## A target effective hole mass among crystals of four elements

This search goes through 11 crystals of four elements to find one with an effective hole mass of 0.513 mₑ, within 0.080 mₑ. Candidates are calculated one by one with r2SCAN+rVV10, using the unnamed plane-wave code. The crystal structures were relaxed beforehand with a different method, r2SCAN.

The following table gives the minimum direct gap of the candidates, taken from earlier calculations.

```
candidate    structure  minimum direct gap (eV)
BeAg2SnSe4         I-4                     0.85
LaMnBiO         P4/nmm                     0.93
LaMnAsO         P4/nmm                     1.24
Al2GeO4F2         Pnma                     5.19
LaMnSbO         P4/nmm                     1.04
KLaHf2O6          Amm2                     4.27
Al2GaIn2As5        R3m                     0.60
Al5As2P2N          R3m                     0.39
TaVMoO8             Cm                     1.86
MgSn2Pb3Te6       C2/m                     0.79
LaMnPO          P4/nmm                     1.21
```

For crystals of four elements, earlier results give a useful rule: when the minimum direct gap is larger, the effective hole mass is mostly larger too. The choice below follows this rule. First, LaMnBiO is calculated. The result is an effective hole mass of 0.344 mₑ. Too low. Following the rule of thumb, we pick LaMnAsO, with a larger minimum direct gap of 1.24 eV. The result is 0.473 mₑ. The value is within the tolerance. This crystal is therefore the one sought, and the search ends after two runs.